For Sb2Se3 (Pnma), the biaxial strain in the (010) plane is varied until the band gap is within 0.01 eV of 1.42 eV. All runs use HSE06+D3 in VASP 6.6.1. The permitted settings are -3, -2, -1 and 0 %. No other values can be requested.

A first calculation at −1 % gives 1.37 eV.
The value is below the target, and the direction of change is not yet known. A second run at 0 % gives 1.42 eV.
That lies within the tolerance, so no further runs are made.